For Y3ZnTlP4 (P-43m), the question is at which biaxial strain in the (001) plane the band gap reaches 1.432 eV, within 0.005 eV. Calculations with HSE06@PBE in GPAW answer it one run at a time. These calculations start from structures that had already been relaxed, using PBE rather than the method applied here. Only the following settings can be computed: -1.6, -0.8, 0, +0.8 and +1.6 %.

The search opens at 0 %, with a result of 1.474 eV. The value is above the target, but from one run we cannot yet tell which way the setting should change. A second run at -1.6 % gives 1.393 eV. A straight line through the last two runs reaches the target at about -0.83 %. The nearest available setting is -0.8 %, which gives 1.432 eV. This is close enough to the target of 1.432 eV, so the search stops after three runs.

The table below lists every run described above, in the order in which it was carried out.

| strain (%) | band gap (eV) |
|---|---|
| 0 | 1.474 |
| -1.6 | 1.393 |
| -0.8 | 1.432 |